# Locating a given shear modulus among crystals that contain titanium

The aim is to identify, among 9 crystals that contain titanium, a crystal whose shear modulus is 81 GPa to within 4 GPa. Candidates are calculated one after another with SevenNet-0 using SevenNet.

Each candidate's volume per atom has already been calculated. The values are given in the table below.

\begin{tabular}{lrr}
\hline
candidate & structure & volume per atom (Å³) \\
\hline
Ti2SnPbO6 & Fm-3m & 12.43 \\
ZrTiSi2 & Pmn2\_1 & 16.37 \\
ZrTiVN3 & I4mm & 10.39 \\
TiCoNiSi6 & P3m1 & 14.22 \\
TiNbAl5Cu2Rh5 & P4mm & 13.98 \\
HfTi3CN3 & P4mm & 10.38 \\
Ti3Al3C5 & P6\_3/mmc & 10.83 \\
Ti2CO6 & C222 & 15.42 \\
Ti2CoNi2Si4 & P3m1 & 13.82 \\
\hline
\end{tabular}

Earlier results for crystals that contain titanium show that those with a larger volume per atom mostly have a lower shear modulus. This guides the choice of the next candidate. Ti3Al3C5 is taken first. Its shear modulus comes out as 117 GPa. As the result exceeds the target, the next candidate should have a larger volume per atom. Ti2SnPbO6, with 12.43 Å³, yields 82 GPa. The search is complete: Ti2SnPbO6 reaches 82 GPa, within the tolerance.